Finding a crystal with a target mean nearest-neighbour distance among crystals that contain lutetium

This search goes through 10 crystals that contain lutetium to find one whose mean nearest-neighbour distance is 1.9905 Å, within 0.0300 Å. Candidates are run one at a time with r2SCAN in VASP. We already have the mean atomic mass for all candidates, as listed here.

```
candidate  structure  mean atomic mass (u)
LuAlO3          P3m1                  50.0
LuSi2         P6/mmm                  77.0
GdLuO3         P-3m1                  76.0
LuYAl2O6         R32                  41.4
LaLu2ScS6     Pmn2_1                  72.6
LuCuHgAs2       P3m1                 117.8
LuAgO2          R-3m                  78.7
LuVS4       I4_1/amd                  59.0
Lu2MgC2        P-3m1                  79.7
LuAl2BiO6     P4/mmm                  53.4
```

The search is guided by a trend seen in earlier results for crystals that contain lutetium. Those with a higher mean atomic mass mostly also have a larger mean nearest-neighbour distance.

The first candidate is GdLuO3, and its mean nearest-neighbour distance comes out as 2.2673 Å. The result is above the target. We move to a crystal with a lower mean atomic mass, LuAl2BiO6 at 53.4 u, and obtain 2.0043 Å. That settles it after two runs: this crystal is the one we were looking for.